Target: a minimum direct gap of 1.02 eV, within 0.09 eV. Candidates: 10 crystals that contain aluminium. Method: MS2 in GPAW, one candidate at a time. The structures used here come from an earlier relaxation with PBEsol. The mean atomic mass is already known for each candidate:

| candidate | mean atomic mass (u) |
|---|---|
| AlGaB2N4 (P3m1) | 21.79 |
| Al2GaN3 (I-4m2) | 27.62 |
| AlGa2InO6 (R3) | 37.72 |
| GaAlP2 (P3m1) | 39.66 |
| Al4SbAsP2 (Pmm2) | 45.82 |
| Al6TeO12 (R-3) | 25.34 |
| AlInO3 (R3c) | 37.96 |
| AlCoO3 (R-3) | 26.78 |
| Al2O3 (R-3c) | 20.39 |
| AlGaO3 (R3c) | 28.94 |

In earlier results for crystals that contain aluminium, the mean atomic mass and the minimum direct gap mostly move in opposite directions. A higher mean atomic mass points to a smaller minimum direct gap. This guides the search.

First candidate: Al2GaN3. Result: 3.47 eV. Too high. We pick a candidate with a higher mean atomic mass, GaAlP2 (39.66 u). The result is 2.18 eV. The result is above the target. Next is Al4SbAsP2, whose mean atomic mass is higher, at 45.82 u. It gives 1.04 eV. This is the crystal the search looked for.